Which of 9 crystals of space group P2_13 has a band gap of 3.94 eV, within 0.09 eV? The band gap is calculated with HSE06@PBE in GPAW 26.7.0, one candidate at a time. The crystal structures had been relaxed with PBE before these calculations. Each candidate comes with its mean atomic mass, which is already known:

```
candidate,mean atomic mass (u)
HfSO,75.52
GaHO2,25.68
ZrTeO,78.27
SiO2,20.03
Na3BiSe3,73.55
RuGe,86.85
Na3SbSe3,61.09
ZrSO,46.43
PtSiS,85.08
```

The choice of candidate rests on a trend from earlier results for crystals of space group P2_13. Those with a higher mean atomic mass mostly show a smaller band gap. For the first candidate, RuGe, the result is 0.37 eV. Too low, so we move to a lower mean atomic mass. For ZrSO, with 46.43 u, the result is 3.77 eV. This is too low, so the next candidate has a lower mean atomic mass: GaHO2, at 25.68 u. It gives 3.92 eV. That meets the tolerance. The search ends here after three runs.